## Searching films with (110) faces for a target ionisation energy

Target: an ionisation energy of 4.76 eV, within 0.07 eV, among 10 films with (110) faces. Candidates are computed one by one using PBEsol in GPAW.

The band gap of each candidate is known from earlier calculations and listed below.

```
candidate     crystal structure             film  band gap (eV)
Sc2InN3(110)             I4/mmm            6.8 Å           1.31
TaCrO4(110)              I4_1md            4.7 Å           0.77
KCl(110)              rock salt            8.8 Å           4.46
MgSe(110)           zinc blende           12.6 Å           2.70
SnS2(110)                 I-42d           11.7 Å           1.46
CuBr(110)           zinc blende            4.0 Å           1.44
PbTe(110)             rock salt           18.2 Å           0.62
Sn(110)                    Ia-3  5.6 Å, H-capped           0.97
Sb2AsS2(110)               C2/m           11.0 Å           0.28
MgSiN2(110)               I-42d            8.1 Å           2.54
```

The choice is guided by earlier results for films with (110) faces: where the band gap is larger, the ionisation energy is mostly higher.

1. For MgSe(110), the first candidate, the result is 6.31 eV.
2. Since the value is too high, we pick PbTe(110) with its smaller band gap (0.62 eV) and obtain 4.72 eV.

The result is within tolerance, so this is the crystal sought, and the search ends after two runs.